Among 14 crystals of space group C2/m, a crystal with a formation energy of -2.08 eV/atom within 0.10 eV/atom is sought. The formation energy is calculated for one candidate at a time, with SevenNet-0 in SevenNet. The table below lists the known mean atomic mass of each candidate.

```
candidate    mean atomic mass (u)
InAgO                        79.6
W2Si3Ge                      87.4
HfZn3AlGa2                   77.3
Sc6BN7                       27.0
Ba2BiSbS6                    79.8
MgTiO3                       24.0
ZnSnO3                       46.4
HfSiO4                       45.1
Na2Cu2TeO6                   36.1
Y2Hf2O7                      58.8
MgZnO2                       30.4
InSbOF5                      43.4
Mg5Zn2O7                     26.0
Y3Ga2Ir2Sb2                 114.9
```

Among crystals of space group C2/m, a higher mean atomic mass has mostly gone with a higher formation energy in earlier results. The choice of candidate is guided by this. The search starts with Ba2BiSbS6, which gives -0.98 eV/atom. As the last value lies above the target, ZnSnO3, with a lower mean atomic mass of 46.4 u, follows. It yields -1.56 eV/atom. A lower mean atomic mass is sought because the last value is too high. The candidate MgZnO2 (30.4 u) is taken and gives -2.04 eV/atom. The crystal sought is thereby found, and no further candidates are examined.